### Searching among crystals of space group P3m1 for a particular band gap

Using PBE in ABINIT, I searched 10 crystals of space group P3m1 for a band gap of 0.246 eV, within 0.060 eV, one calculation at a time. The structures themselves come from an earlier relaxation with LDA.

For every candidate, the mean atomic mass is already known:

```
candidate   mean atomic mass (u)
MgZnO2                      30.4
GaAlSb2                     85.1
Hg6TeSe3S2                 136.0
Zn2TeSe                     84.3
Hg2TeSe                    151.9
MgZn2O3                     33.8
In2AsP                      83.9
Cd2TeSe                    107.8
TaWN2                       98.2
Ga5InSbN5                   54.6
```

For crystals of space group P3m1, earlier results show a clear tendency: a higher mean atomic mass mostly comes with a smaller band gap. I let this guide the choice. The search opens with TaWN2, whose band gap turns out to be 0.000 eV. The result is below the target, so I picked In2AsP, whose mean atomic mass is lower at 83.9 u. It gives 0.265 eV. That value is what I was looking for, so the search ends with this crystal.